This memo sets out a search for the shear strain between [001] and [010] giving TiSi2O6 (C2) an effective hole mass of 2.67 mₑ within 0.02 mₑ, using PBEsol calculations in Quantum ESPRESSO 7.5. For this study, calculations are possible at 0, +1.8, +3.6 and +5.4 % and at no other setting.

The first run, at 0 %, gives 2.74 mₑ. Because the first setting was at the edge of the range and its value was too high, the remaining settings all lie in one direction. +1.8 % follows and returns 2.66 mₑ. This is within tolerance of the target, so the search ends after two runs.